The question here is which biaxial strain in the (0001) plane gives BeCdSeS (P3m1) a phonon-limited electron mobility at 300 K normal to the strained plane of 494.3 cm²/(V s), to within 4.0 cm²/(V s). Calculations with PBEsol, run in Quantum ESPRESSO, are used to answer it. Mobilities combine HSE06 bands (VASP) with GGA electron–phonon couplings (Quantum ESPRESSO). Calculations are available only at the following settings: -2.25, -1.5, -0.75 and 0 %.

At 0 %, the starting point, the calculation gives 463.2 cm²/(V s). The starting setting was the most extreme one available, and the value it produced was too low. It follows that the answer must lie among the settings on one side only. The next step therefore takes −1.5 %, with the result 524.7 cm²/(V s).

Assuming a straight-line dependence through the last two runs, the target would be met at about −0.76 %. At −0.75 %, the nearest available setting, the result is 495.5 cm²/(V s). The result lies close enough to the target of 494.3 cm²/(V s), and the search stops after three runs.